The task is to find, among 8 crystals of space group Cm that contain arsenic, one whose band gap equals 0.77 eV within 0.05 eV. Each candidate is calculated in turn with VASP at the HSE03 level. All crystal structures had first been relaxed with PBEsol before the values were calculated.

The mean atomic mass of each candidate is already known and is listed below.

| candidate | mean atomic mass (u) |
|---|---|
| Ga3InAs2P2 | 66.97 |
| GaIn4Sb2As3 | 99.73 |
| AlGaIn2Sb3As | 95.82 |
| Al4Sb3As | 68.52 |
| AlInB10As12 | 47.87 |
| AlGaIn2As4 | 78.25 |
| Al5As3P2 | 42.16 |
| AlGa3As2P2 | 55.99 |

For crystals of space group Cm that contain arsenic, a smaller band gap has mostly been found together with a higher mean atomic mass in earlier results, and candidates are chosen on this basis.

Starting with Al5As3P2, the result is 1.93 eV.

As the value lies above the target, AlGaIn2As4 is selected, having a higher mean atomic mass of 78.25 u. It gives 0.78 eV.

The search is ended here, since this crystal is the one sought. It was found after two runs.